The density of Cu3Pd (Cu3Au type) is to be brought to 10.23 g/cm³ (tolerance 0.02 g/cm³) by varying the biaxial strain in the (111) plane. Each run uses PET-OMAD-S in UPET. Runs can be set up at -1, 0, +1 and +2 %. Intermediate settings are not possible.

Run 1, at +1 %, gives 9.98 g/cm³. Value too low at this point. Because stretching a crystal usually lowers its density, the correction points toward −1 %. Run at −1 %: 10.23 g/cm³. That meets the target 10.23 g/cm³ within tolerance. Search stopped after two runs.